The question here is at which pressure the mean nearest-neighbour distance of TiPtGe (half-Heusler) reaches 2.5488 Å, within 0.0030 Å, and calculations with PBEsol in VASP 6.6.1 are used to answer it. The search is confined to the settings 0, 3, 6 and 12 GPa, since these are the only ones at which a run can be made.

The first run, at 6 GPa, gives 2.5347 Å.

It is known that pressure usually brings the atoms closer together. With the current value too low, this fixes the side on which the search must continue, and the run with 0 GPa returned 2.5627 Å.

On a linear estimate based on the last two runs the target lies at roughly 3.0 GPa. Of the settings available, 3 GPa comes closest, and there the result is 2.5481 Å.

With this value inside the tolerance, the search comes to an end.